**Target electron affinity within films that contain bromine**

The question is which of 11 films that contain bromine has an electron affinity of 4.3 eV, within 0.1 eV. The electron affinity is calculated for one candidate at a time with HSE06@PBE in GPAW. The crystal structures had been relaxed beforehand with PBEsol. The band gap of every candidate is known from earlier calculations. It is listed below.

\begin{tabular}{lrrr}
\hline
candidate & crystal structure & film & band gap (eV) \\
\hline
Ca2SbBr(11-20) & P-6m2 & 10.6 Å & 2.11 \\
KBrO4(001) & I4\_1/a & 13.0 Å & 5.20 \\
CsBrF(110) & I4/mmm & 12.1 Å & 3.90 \\
Cs2BrClO6(010) & Cm & 6.4 Å & 5.94 \\
Si3GeBr(010) & – & 13 Å, H-capped, Br at the surface & 1.07 \\
In2PBr(100) & Pmn2\_1 & 8.3 Å & 0.99 \\
TlBr(110) & rock salt & 9.3 Å & 3.43 \\
Si2Ge2Br(010) & – & 13 Å, H-capped, Br at the surface & 0.88 \\
SrBrF(100) & P4/nmm & 6.3 Å & 4.92 \\
CsRbSiI5Br(010) & Imm2 & 4.0 Å & 1.85 \\
Rb2IBr(110) & P4/mmm & 7.1 Å & 5.07 \\
\hline
\end{tabular}

Earlier results for films that contain bromine show a trend. Those with a larger band gap mostly have a smaller electron affinity. This guides the choice of candidate.

The first candidate is Cs2BrClO6(010). Its electron affinity comes out as 1.5 eV. A result that is too low calls for a smaller band gap. The candidate CsRbSiI5Br(010) has 1.85 eV. It yields 4.2 eV. This result meets the target of 4.3 eV. The search ends with this crystal.